Here the task is to tune the biaxial strain in its plane until the minimum direct gap of HfPt3Se8 (single layer) is 0.866 eV, within 0.008 eV. The runs are done with PBEsol in VASP. In this exercise, calculations are limited to 0, +0.8, +1.6 and +2.4 %.

The calculation at 0 % comes out at 0.808 eV. With +1.6 %, the next run gives 0.915 eV. This is the only direction left, because the first run used the last setting at one end of the range and its value was too low. From a straight line through the last two points, the target should lie near +0.87 %. The closest setting we can use is +0.8 %, and there the result is 0.865 eV. This is within the tolerance, so the search ends here.

All runs so far are summarised below, listed in the order in which they were made.

\begin{tabular}{lr}
\hline
strain (\%) & minimum direct gap (eV) \\
\hline
0 & 0.808 \\
1.6 & 0.915 \\
0.8 & 0.865 \\
\hline
\end{tabular}